Selection of crystals that contain sodium by density

The aim is to identify, among 11 crystals that contain sodium, a crystal whose density is 3.349 g/cm³ within 0.100 g/cm³. Calculations with vdW-DF in SIESTA 5.4.2 are performed on one candidate at a time. Each candidate's mean atomic mass has been determined previously and is shown below.

```
candidate,mean atomic mass (u)
NaAuTe (P6_3/mmc),115.9
Na2LiAg2F5 (Imm2),36.4
NaLiI6O16 (P-4),43.6
Na2Au2TeSe (Amm2),107.7
NaLi2Ag2F5 (Imm2),34.8
Na3Ag2F5 (Immm),38.0
NaI3O8 (P-4),44.3
NaScO2 (I4_1/amd),25.0
RbNaGeF6 (P3m1),32.8
NaBS2 (R3m),24.5
NaReO4 (I4_1/amd),45.5
```

For crystals that contain sodium, the mean atomic mass and the density have been found to rise together in most cases, which informs the selection of the next candidate.

The initial candidate, Na2LiAg2F5, gives a value of 4.239 g/cm³.

Because this value is above the target, the next calculation concerns NaBS2, whose mean atomic mass is lower, at 24.5 u. It returns 2.128 g/cm³.

Joining the last two results by a straight line indicates a mean atomic mass of roughly 31.4 u for the target. The nearest remaining candidate is RbNaGeF6 (32.8 u), which gives 3.323 g/cm³.

With this value the search is complete, as this crystal meets the requirement.